Calculations with TPSS in VASP 6.6.1 are used to find the strain along [0001] under uniaxial stress that brings the band gap of MgBe2N2 (P-3m1) to 4.077 eV, within 0.007 eV. Calculations are available only at the following settings: -1, -0.5, 0, +0.5 and +1 %.

A first run is made at -0.5 %. It gives 4.133 eV. The value is too high. With only one run the direction is unknown, so a second run follows at +0.5 %, giving 4.058 eV. With the target between the values at -0.5 % and +0.5 %, the search moves to 0 %, which gives 4.095 eV. No available setting meets the target of 4.077 eV. The results for the neighbouring settings 0 % and +0.5 % bracket it, but neither lies within the tolerance. The closest is 0 %, with 4.095 eV. A straight line between the two results reaches the target at about +0.24 %.